We sought the biaxial strain in the (001) plane at which the volume per atom of CuAgHgI4 (P222) reaches 37.92 Å³, within 0.06 Å³, using PBE calculations in VASP 6.6.1. Within this study, runs can be made at -2, -1, 0, +1 and +2 % and at no other setting.

Starting from 0 %, we obtain 37.63 Å³. At this stage the result was too low. It is known that stretching a crystal usually gives it more volume, so +1 % was chosen next, giving 37.93 Å³. This lies within the tolerance, and the search for 37.92 Å³ ended after two runs.